At what thickness of a film with (110) faces does the minimum direct gap of CsBr (CsCl type) come to 3.628 eV, within 0.006 eV? Calculations with LDA+SOC in GPAW 26.7.0 provide the answer. The structures used here had previously been relaxed with PBEsol. Only a fixed set of settings could be run, namely 9, 12, 15 and 18 Å.

The first run, at 15 Å, gave 3.720 eV. Too high a value and no indication of direction led to a second run, at 18 Å, which yielded 3.740 eV. The last step went the wrong way, so I moved to 12 Å, on the other side, which gave 3.719 eV. Going further in the same direction, to 9 Å, gave 3.625 eV. The result meets the target of 3.628 eV within the tolerance, which ended the search after four runs.